# Finding the pressure that gives KSnI2Br (Amm2) a wanted density

We want to find the pressure at which KSnI2Br (Amm2) attains a density of 3.637 g/cm³, to within 0.070 g/cm³. This is done with a series of calculations using PET-OMat-S in UPET. The calculations, however, can only be carried out at 0, 1.5, 3 and 6 GPa, and at no other settings.

A first calculation at 3 GPa returns 4.009 g/cm³.
The result up to this point is too high. It is known that pressure raises the density, so the setting has to be shifted accordingly, and with 1.5 GPa the calculation gives 3.765 g/cm³.
The direction was correct but the step not large enough, so we continue to 0 GPa, which gives 3.425 g/cm³.
Between the neighbouring settings 0 GPa and 1.5 GPa the result passes the target of 3.637 g/cm³, but neither of them lands within the tolerance. The search therefore stops here, with 1.5 GPa as the closest setting at 3.765 g/cm³. Drawing a straight line between the two results, one would expect to hit the target at about 0.9 GPa.